Target: a band gap of 2.06 eV ± 0.01 eV for AlCuO2 (P6_3/mmc). Runs with PBEsol in VASP vary the pressure until the target is met. Runs are possible only at 0, 5, 10 and 15 GPa.

The first try uses 0 GPa and yields 1.96 eV.

The first run sits at an end of the available range, and its value is too low. This leaves settings on one side only. The next run uses 10 GPa and gives 2.15 eV.

By a straight line through the two latest runs, the target falls at about 5.3 GPa. The closest setting, 5 GPa, yields 2.06 eV.

This lies within the tolerance, so the search ends after three runs.